# Screening of crystals of space group P3m1 that contain sulfur for minimum direct gap

Which of 11 crystals of space group P3m1 that contain sulfur has a minimum direct gap of 2.734 eV, within 0.100 eV? The minimum direct gap is calculated for one candidate at a time with G0W0@PBE in VASP. All structures are those obtained by prior relaxation with PBEsol. For each candidate the mean atomic mass is known beforehand:

```
candidate   mean atomic mass (u)
CdSiCS                      46.1
Zn4TeS3                     60.7
ZnBeS2                      34.6
Zn2HgS3                     71.3
Zn3HgSe2S2                  77.3
RbLiS2                      39.1
Mg3HgSe2S2                  61.9
Mg4TeSeS2                   46.0
LaYS3                       64.8
Mg2SeS                      39.9
ZnCd2HgS4                   77.4
```

In earlier results for crystals of space group P3m1 that contain sulfur, those with a higher mean atomic mass mostly showed a smaller minimum direct gap. Candidates are chosen with this in mind.

Starting with Zn3HgSe2S2, the result is 1.466 eV. To raise the result, Zn4TeS3, with a lower mean atomic mass of 60.7 u, is calculated next: 1.154 eV. Contrary to the rule of thumb, Zn4TeS3 departs further from the target, showing that mean atomic mass does not decide alone. Since the value is too low, Mg2SeS follows, with its lower mean atomic mass of 39.9 u. The result is 4.432 eV. The last two results, joined by a straight line, point to a mean atomic mass near 50.7 u. Among those left, CdSiCS at 46.1 u is closest, and it gives 1.681 eV. A straight line through the last two results puts the target at a mean atomic mass of about 43.7 u. Of those left, Mg4TeSeS2 comes nearest (46.0 u) and gives 2.786 eV. This meets the target of 2.734 eV within the tolerance, so the crystal is the one looked for.